**Picking one of the crystals of four elements by its effective electron mass**

We want to find, among 9 crystals of four elements, one whose effective electron mass is 0.09 mₑ to within 0.01 mₑ. Each candidate is calculated in turn with PBEsol in Quantum ESPRESSO.

Below is the minimum direct gap of every candidate as obtained in earlier calculations.

```
candidate          minimum direct gap (eV)
Ba2TiSnO6 (Amm2)                      2.63
Ga4In2AsP5 (Cm)                       0.51
HfCdAs2O8 (I-4m2)                     3.17
Cs2ZnCdO3 (Pc)                        0.99
K2Hg3Ge2S8 (C2)                       1.97
AlGaIn2O6 (R-3)                       1.98
NaAgBrF (R3m)                         1.17
TiZn2SnO6 (R3)                        2.71
AlGaIn2P4 (I-4)                       1.42
```

The choice is guided by a pattern seen in earlier results for crystals of four elements: a larger minimum direct gap mostly comes with a larger effective electron mass.

The search begins with K2Hg3Ge2S8, at 0.39 mₑ. Because the result is too high, we choose Ga4In2AsP5 next, whose minimum direct gap of 0.51 eV is smaller. Its value is 0.10 mₑ. This crystal meets the tolerance, and the search closes after two runs.